The task is to find, among 14 films with (11-20) faces, one whose ionisation energy equals 4.896 eV within 0.040 eV. Calculations with PBE in PySCF are done one candidate at a time. The crystal structures had been relaxed beforehand with PBEsol. The table below gives the band gap of each candidate, taken from earlier calculations.

| candidate | crystal structure | film | band gap (eV) |
|---|---|---|---|
| Pb2TeS(11-20) | P3m1 | 8.6 Å | 0.60 |
| AlGaPN(11-20) | P3m1 | 3.5 Å | 2.51 |
| CdHgTeS(11-20) | – | 8 Å, Te at the surface | 1.59 |
| CdHgS2(11-20) | – | 8 Å, S at the surface | 1.47 |
| AlIn4AsP4(11-20) | R3m | 4.1 Å | 1.86 |
| BiSb(11-20) | R3m | 6.7 Å | 0.17 |
| SnPbSe2(11-20) | R-3m | 4.3 Å | 1.22 |
| In5As4P(11-20) | R3m | 8.6 Å | 0.98 |
| SnPbTeS(11-20) | R3m | 4.3 Å | 1.16 |
| Cs2BrCl(11-20) | R-3m | 10.0 Å | 3.98 |
| GeTe(11-20) | R3m | 16.6 Å | 0.60 |
| AlIn2Sb2As(11-20) | P3m1 | 8.9 Å | 0.91 |
| AlInP2(11-20) | R3m | 6.0 Å | 0.60 |
| AlInSbP(11-20) | R3m | 8.4 Å | 0.90 |

Among films with (11-20) faces, a larger band gap mostly goes with a higher ionisation energy. We use this to guide the search.

First, AlIn4AsP4(11-20) is calculated. Its ionisation energy is 5.602 eV. The result lies above the target. We therefore turn to a crystal with a smaller band gap: GeTe(11-20), at 0.60 eV. Its value is 4.629 eV. On a linear estimate, the target corresponds to a band gap of about 0.95 eV. The nearest remaining candidate is In5As4P(11-20), with a band gap of 0.98 eV. It yields 4.868 eV. The result matches the target of 4.896 eV. This crystal is the one sought.